Screening crystals of space group P6_3mc for a given band gap

Which of 8 crystals of space group P6_3mc has a band gap of 0.98 eV, within 0.04 eV? The band gap is calculated for one candidate at a time, with HSE06 in PySCF 2.15.1. Structure relaxation was done earlier, with r2SCAN.

The mean atomic mass of each candidate is already known. It is listed below.

\begin{tabular}{lr}
\hline
candidate & mean atomic mass (u) \\
\hline
CsSnP & 94 \\
ZnHgS2 & 83 \\
KSnP & 63 \\
Cd2SeS & 84 \\
CdPbSe2 & 119 \\
GeC & 42 \\
ZnHgSe2 & 106 \\
HgZnTe2 & 130 \\
\hline
\end{tabular}

Earlier results for crystals of space group P6_3mc show that those with a higher mean atomic mass mostly have a smaller band gap. This trend guided the choice of candidates.

The first calculation, for ZnHgSe2, gives 0.42 eV. This lies below the target. A lower mean atomic mass is needed. Cd2SeS has 84 u and gives 1.38 eV. The last two results define a straight line. It reaches the target near a mean atomic mass of 93 u. CsSnP, with 94 u, is closest. It yields 0.97 eV. This crystal is therefore the one sought.